# Tuning the uniaxial stress of Al2GaInO6 (R3) by strain along [11-20] under uniaxial stress

The goal is a uniaxial stress of 2.68 GPa for Al2GaInO6 (R3), within 0.50 GPa. We vary the strain along [11-20] under uniaxial stress and calculate with PET-OMAD-S+D3(BJ) in UPET. Calculations are available only at -1.6, -0.8, +0.8 and +1.6 %.

Run one uses -1.6 % and gives -4.97 GPa. So far the value is too low. The next setting is +0.8 %, chosen because more stretching needs more tensile stress. It gives 2.45 GPa. This is within the tolerance of the target, so the search stops.